Here we look for the pressure at which the band gap of Sr2TiO4 (I4/mmm) equals 2.16 eV, within 0.01 eV, based on RPBE calculations in GPAW 26.7.0. All calculations start from structures that had already been relaxed with r2SCAN. Runs are available only at the following settings: 0, 2, 4, 6 and 8 GPa.

The first calculation is done at 0 GPa and comes out at 2.09 eV. The search started at one end of the range of settings. That first value was too low, so the search has to head the other way. Trying 2 GPa gives 2.11 eV. Going the same way a bit further, the run at 4 GPa gives 2.13 eV. The direction was right, but the step was too small. At 8 GPa, further along, the result is 2.18 eV. A linear estimate based on the last two runs suggests 6.4 GPa. Since 6 GPa is the nearest setting available, that is where the next run goes. It gives 2.16 eV. That falls within the tolerance, which completes the search in five runs.

The table below lists all of these runs in the order in which they were made.

```json
[
  {"pressure (GPa)": 0, "band gap (eV)": 2.09},
  {"pressure (GPa)": 2, "band gap (eV)": 2.11},
  {"pressure (GPa)": 4, "band gap (eV)": 2.13},
  {"pressure (GPa)": 8, "band gap (eV)": 2.18},
  {"pressure (GPa)": 6, "band gap (eV)": 2.16}
]
```